**Adjusting biaxial strain in the (001) plane to obtain a given density for TaSiSnC (Pmm2)**

The question is at which biaxial strain in the (001) plane the density of TaSiSnC (Pmm2) reaches 8.297 g/cm³, within 0.020 g/cm³. I answer it with PBE calculations in CP2K. I can run the calculations only at the following settings: -2.4, -1.6, -0.8 and 0 %.

My first calculation is at 0 %, with a result of 8.200 g/cm³. The last run left the value too low. Given that stretching a crystal usually lowers its density, the next setting should be -1.6 %. With it I get 8.400 g/cm³. The linear estimate from the last two runs is about -0.78 %. The closest setting is -0.8 %. It gives 8.299 g/cm³. This is close enough to 8.297 g/cm³, so no further run is needed.